# Search among crystals that contain carbon for a crystal with a set band gap

The question addressed is which of 9 crystals that contain carbon has a band gap of 6.6 eV, within 0.1 eV. The band gap is calculated one candidate at a time with DD-r2SCANH in the unnamed plane-wave code. Before the values were calculated, the structures were relaxed with rVV10. For all candidates, the mean atomic mass is known in advance. The values are given in the following table.

| candidate | structure | mean atomic mass (u) |
|---|---|---|
| AgCSN | P2_1/m | 41 |
| Na2C2SN2O | Pm | 18 |
| HgH6C2 | P2_1/c | 26 |
| MgH6C2 | P2_1/c | 6 |
| Au2C2SN2O | Pm | 62 |
| AgCNO | P2_1/m | 37 |
| Ag2C2SN2O | Pm | 39 |
| ZnH6C2 | P2_1/c | 11 |
| Cu2C2SN2O | Pm | 28 |

In choosing candidates, use is made of earlier results for crystals that contain carbon, in which a smaller band gap was mostly found where the mean atomic mass was higher.

A first calculation was made for Na2C2SN2O, giving 7.0 eV. The last result lies above the target, which points to a crystal with a higher mean atomic mass. Cu2C2SN2O, at 28 u, produces 4.0 eV. The value is too low. The search moves to a lower mean atomic mass. For HgH6C2, with 26 u, the result is 6.6 eV. This is the crystal that was looked for, and no further candidates are examined. In total, three runs were required.